**Screening films that contain gallium for a target ionisation energy**

This example shows how to search 14 films that contain gallium for an ionisation energy of 5.56 eV, to within 0.08 eV, by calculating the ionisation energy of one candidate at a time with PBEsol in VASP.

The table below lists the band gap of each candidate, taken from earlier calculations.

| candidate | crystal structure | film | band gap (eV) |
|---|---|---|---|
| Ga3AlAs4(11-20) | R3m | 4.0 Å | 1.59 |
| AlGaB2N4(11-20) | P3m1 | 7.2 Å | 2.18 |
| Ga2InAs3(110) | Cmc2_1 | 8.0 Å | 1.30 |
| Ga2InP3(010) | Imm2 | 17.7 Å | 0.78 |
| Al3GaO6(11-20) | R-3 | 4.8 Å | 2.88 |
| GaIn2Sb3(11-20) | P3m1 | 9.0 Å | 0.64 |
| Ga2O3(100) | C2/m | 11.9 Å | 2.20 |
| AlGa2P3(100) | C2 | 17.3 Å | 1.02 |
| AlGa2N3(11-20) | P3m1 | 6.3 Å | 1.90 |
| Ga2Se3(010) | Cc | 5.8 Å | 1.37 |
| AlGa2In2As5(11-20) | R3m | 8.2 Å | 1.03 |
| GaBN2(11-20) | R3m | 4.3 Å | 0.67 |
| AlGa4N5(100) | I-4 | 14.1 Å | 0.18 |
| GaCuS2(11-20) | P3m1 | 3.7 Å | 2.02 |

We can use earlier results for films that contain gallium here: those with a larger band gap mostly have a higher ionisation energy, so this guides the choice.

First, Ga2InP3(010): the calculation gives 5.25 eV.

Too low. Following the rule of thumb, we move to a larger band gap and try AlGa2In2As5(11-20) (1.03 eV), which gives 5.05 eV.

The result for AlGa2In2As5(11-20) has moved away from the target, against the rule of thumb, so band gap is not all that counts. We carry on with the search. We are below the target, so we go to Ga3AlAs4(11-20), whose band gap is larger at 1.59 eV. This gives 5.33 eV.

Fitting a straight line to the last two results, we expect the target near a band gap of 2.05 eV. We try GaCuS2(11-20), the nearest remaining candidate at 2.02 eV, and get 5.53 eV.

This lies within the tolerance, so we have found our crystal after four runs.